Calculations with rigid-ion Morse in LAMMPS are used to find the biaxial strain in the (0001) plane at which the mean nearest-neighbour distance of ZnCoO2 (P3m1) comes to 1.9736 Å, allowing a deviation of 0.0006 Å. Calculations can be performed only at the following settings: -0.75, 0, +0.75 and +1.5 %.

The search begins at 0 %, where the value obtained is 1.9692 Å. At this stage the result is too low. It is known that stretching a crystal usually moves its atoms apart, and the search therefore moves to +0.75 %, where the value is 1.9734 Å. This value lies within the tolerance, so no further runs are needed.